For LaSb (rock salt), we looked for the share of Sb replaced by Bi at which the lattice parameter a was 6.4855 Å, give or take 0.0050 Å. We ran PET-OMAD-S in UPET at one setting after another. We restricted ourselves to 0, 25, 50, 75 and 100 %, because no calculations could be carried out at any other setting.

We started at 100 % and got 6.5917 Å.

We had started at one end of the range, and the result there was already too high. Because no setting lay further out on that side, the search could only continue in the other direction. The next run used 50 % and returned 6.5435 Å.

That step was in the right direction but too short, so we continued to 25 %. It gave 6.5132 Å.

A linear estimate from the last two runs put the target near 2 %. We used 0 %, the closest setting we could take, and obtained 6.4882 Å.

This was within the tolerance, so the search stopped here.